Calculations with PBE in VASP 6.6.1 were used to find at which biaxial strain in the (110) plane the mean nearest-neighbour distance of Ba2ZrPbO6 (P4/mmm) came to 2.300 Å, within 0.001 Å. Runs were possible only at -1, -0.5, 0, +0.5 and +1 %.

At -1 %, the first result was 2.278 Å. The value so far was too low. Since stretching a crystal usually moves its atoms apart, the next run used -0.5 %, which gave 2.286 Å. The straight line through the two latest points met the target at about +0.37 %. At +0.5 %, the nearest available setting, the result was 2.296 Å. A linear estimate from the last two runs put the target at about +0.90 %, so the next run was at +1 %, the closest setting available. It gave 2.300 Å. That value was close enough to 2.300 Å, and the search stopped there, having taken four runs.